We want a crystal with a band gap of 0.440 eV, to within 0.100 eV, from a list of 13 films with (11-20) faces that contain nitrogen. The calculations, with r2SCAN in the unnamed code, go one candidate at a time. Previous calculations have established the mean nearest-neighbour distance of every candidate. These values are collected in the following table.

| candidate | crystal structure | film | mean nearest-neighbour distance (Å) |
|---|---|---|---|
| MgGeN2(11-20) | P3m1 | 16.0 Å | 1.86 |
| Ti3AlN4(11-20) | P3m1 | 4.8 Å | 1.88 |
| AlGaAsN(11-20) | P3m1 | 5.4 Å | 1.99 |
| Li2SnN2(11-20) | P-3m1 | 8.1 Å | 2.06 |
| ZrNbN2(11-20) | P-6m2 | 9.2 Å | 2.14 |
| In2PN(11-20) | P3m1 | 7.8 Å | 2.21 |
| BN(11-20) | wurtzite | 7.7 Å | 1.49 |
| Ti2CN(11-20) | R-3m | 4.5 Å | 2.08 |
| NbMoN2(11-20) | P3m1 | 5.8 Å | 2.07 |
| ZrMoN2(11-20) | P-6m2 | 7.4 Å | 2.10 |
| YAlInN3(11-20) | P3m1 | 6.5 Å | 2.03 |
| TiMo3C2N2(11-20) | P-3m1 | 7.1 Å | 2.07 |
| CdCN2(11-20) | R-3m | 8.8 Å | 1.49 |

Among films with (11-20) faces that contain nitrogen, a larger mean nearest-neighbour distance has mostly gone together with a smaller band gap in earlier results, and the search makes use of this.

Starting with Ti2CN(11-20), we find a band gap of 0.000 eV.

Too low, so we move to a smaller mean nearest-neighbour distance. The choice is AlGaAsN(11-20), whose mean nearest-neighbour distance is 1.99 Å, and its result is 0.859 eV.

A straight line through the last two results puts the target at a mean nearest-neighbour distance of about 2.03 Å. Of the candidates left, YAlInN3(11-20) comes nearest (2.03 Å), and it gives 0.252 eV.

No crystal turns up at the end of this search. What the calculations have shown, combined with the rule used to pick candidates, is that the right mean nearest-neighbour distance should fall between 1.99 Å and 2.03 Å. None of the candidates still untested has a value in that interval. Among the three runs carried out, YAlInN3(11-20) came nearest, at 0.252 eV.